Among 14 crystals of space group Pmm2, one with a formation energy of −1.48 eV/atom, within 0.09 eV/atom, is sought. Calculations use LDA in Quantum ESPRESSO, for one candidate at a time. The table below gives the volume per atom of every candidate. These values come from earlier calculations.

```
candidate     volume per atom (Å³)
La2ScNb                     24.708
ZrTiMo2N4                    9.933
Zr3TiSe8                    22.033
La2ScV                      24.289
NiAg5Sn2                    16.476
AlGa3SbP3                   21.508
TiWN2                        9.504
ZrHfPb2O6                   13.895
In6Sb2As3P                  28.873
La2ScTa                     24.536
Zr2HfTaNb4W4                18.017
Zr2HfMoN4                   10.988
Ag3Sb                       18.165
WMoN2                        9.833
```

Earlier results for crystals of space group Pmm2 show that those with a larger volume per atom mostly have a higher formation energy. This guides the choice of candidate. The first candidate is WMoN2. Its formation energy comes out at −0.65 eV/atom. This lies above the target. We therefore try TiWN2, whose volume per atom is smaller, at 9.504 Å³. Its result is −1.47 eV/atom. This meets the target of −1.48 eV/atom, so the search ends here.